The task is to find, among 16 crystals of space group P4/mmm, one whose density equals 3.93 g/cm³ within 0.30 g/cm³. Calculations with PBE in VASP 6.6.1 are done one candidate at a time. Each candidate is listed with its mean atomic mass, which is known beforehand.

```
candidate   mean atomic mass (u)
Mg2ZrHfO6                   41.4
Fe8Co7Pt                    65.9
TiSnSO2                     46.1
W2SO9                       45.3
NiCu6Pt                     79.4
SrGaNO2                     40.7
Na2Si2O5                    20.2
MnCd3O4                     57.0
Li4Cd2PdSn                  59.7
Zn2SnPCl3                   55.3
CdSnTeSe                   109.4
Ba2TlCuO5                   69.2
Zr3Mn                       82.2
NiRu                        79.9
Ca2NbAlO6                   29.6
ScAgSe2                     77.7
```

We draw on earlier results for crystals of space group P4/mmm. In these, a higher mean atomic mass usually comes with a higher density. The search is guided accordingly.

The starting candidate is Li4Cd2PdSn. The value obtained is 5.78 g/cm³.

The value is too high. A lower mean atomic mass is called for, so SrGaNO2 comes next (40.7 u). The result is 5.32 g/cm³.

The result lies above the target. We therefore turn to a crystal with a lower mean atomic mass: Ca2NbAlO6, at 29.6 u. Its value is 4.16 g/cm³.

With this result the target is met. The search ends here.